Which of these 13 crystals that contain lithium has an effective hole mass of 1.502 mₑ, within 0.070 mₑ? The effective hole mass is calculated for one candidate at a time with HSE06 in VASP.

For reference, the table below gives the minimum direct gap of the candidates, taken from earlier calculations.

```
candidate           structure  minimum direct gap (eV)
LiTaSe3                   R3c                      1.5
LiTaO2               P6_3/mmc                      2.7
Li2Ga2TeO3                 C2                      3.0
LiPbBr3      cubic perovskite                      2.2
Li2CdSnS4               I-42m                      3.1
Li2Ga2TeSe3                C2                      2.9
Li3NbO4                 I-42m                      7.1
LiCdAgSiSe4               I-4                      2.3
LiMg2GaS4               I-42m                      4.4
Li2Se                   Pn-3m                      3.7
KLiCdTe2                I-4m2                      2.2
LiAlCd2Te4              I-42m                      2.4
Li2InBS4                  I-4                      4.2
```

The choice is guided by earlier results for crystals that contain lithium. There, crystals with a larger minimum direct gap mostly had a larger effective hole mass.

Candidate one is Li2CdSnS4, which gives 0.607 mₑ. That is below the target. A crystal with a larger minimum direct gap should help, so LiMg2GaS4 (4.4 eV) is next, giving 0.720 mₑ. The value falls short, so we pick Li3NbO4, with a larger minimum direct gap of 7.1 eV. Its result is 1.991 mₑ. The window for the minimum direct gap is 4.4 eV to 7.1 eV, based on the results so far and the rule guiding the search. Checked against the untried candidates, it comes up empty. The nearest value we found was 1.991 mₑ, for Li3NbO4. The search ends without a match.